Target for GeO2 (rutile): a band gap of 1.106 eV, within 0.010 eV. I vary the biaxial strain in the (001) plane and calculate each setting with PBE in VASP. The settings available to me are -1.6, -0.8, 0, +0.8 and +1.6 %, and no others.

Starting point: +0.8 %, giving 1.149 eV. Too high. With a single run I cannot tell the direction, so I make a second run at +1.6 %, which gives 1.109 eV. This is close enough to 1.106 eV, and the search ends.